Finding a suitable formation energy among crystals that contain sodium

Here the question is which of 12 crystals that contain sodium reaches a formation energy of −2.511 eV/atom, within 0.100 eV/atom. The candidates are calculated with PBEsol in the unnamed plane-wave code, one at a time.

For each candidate, the volume per atom is known from earlier calculations:

| candidate | volume per atom (Å³) |
|---|---|
| NaMgP (P6_3mc) | 24.54 |
| NaLaHf2O6 (Imm2) | 13.14 |
| RbNaCuBr4 (I-4m2) | 35.38 |
| K4Na2MnCl8 (I4/mmm) | 28.82 |
| Na4Zn3HgAs4 (I-42m) | 20.80 |
| Na7Ag2P3 (C2/m) | 36.19 |
| Na9Pb4 (Cmcm) | 29.07 |
| NaAg3Sb4Se7S (R3m) | 22.97 |
| Na2LiSc3N3Cl3 (Cm) | 15.34 |
| Na2Li (I4/mcm) | 31.74 |
| Na2InAgO2 (I4mm) | 16.86 |
| NaYSeS (Cm) | 23.50 |

Among crystals that contain sodium, earlier results show a general pattern: where the volume per atom is larger, the formation energy is mostly higher as well. This helps guide the search.

Our first choice is Na2Li, and its formation energy turns out to be 0.050 eV/atom. This is above the target. A smaller volume per atom should help. Na2LiSc3N3Cl3 has a volume per atom of 15.34 Å³, and its result is −1.631 eV/atom. This is too high, so a crystal with a smaller volume per atom comes next: NaLaHf2O6, with 13.14 Å³. It gives −3.281 eV/atom. After three runs, it is worth taking stock. The rule behind the search, together with the values computed so far, places the wanted volume per atom between 13.14 Å³ and 15.34 Å³. None of the candidates left to try has a value in that interval, so the search stops at this point. Of the crystals computed, NaLaHf2O6 came closest, at −3.281 eV/atom.